Problem: find the biaxial strain in the (100) plane for which the c-axis lattice thermal conductivity at 300 K of BPO4 (I-4) equals 43.1 W/(m K) within a tolerance of 0.1 W/(m K). Calculations use PBEsol in Quantum ESPRESSO 7.5. Consider only -1.5, 0, +1.5 and +3 %, since runs at any other setting are not possible here.

We begin at 0 % and obtain 42.8 W/(m K).

This is too low. One run does not show which direction raises the value, so a second run is made at +1.5 %. It gives 39.6 W/(m K).

The last step went the wrong way. The next run is therefore at −1.5 %, on the other side, and gives 43.1 W/(m K).

Since this agrees with the target 43.1 W/(m K) within the tolerance, the search stops here.